We want to find the biaxial strain in the (100) plane that brings the density of VPt2 (Immm) to 16.055 g/cm³, with a tolerance of 0.040 g/cm³, using PET-OMat-S calculations in UPET. We are restricted to the settings -1.2, 0, +1.2 and +2.4 %, and no other runs can be performed.

We begin at 0 % and obtain 16.609 g/cm³. So far the value is too high. Since stretching a crystal usually lowers its density, the next setting should lie on the side that corrects this, and we therefore try +2.4 %, which gives 16.073 g/cm³. Since this is close enough to the target of 16.055 g/cm³, no further runs are needed.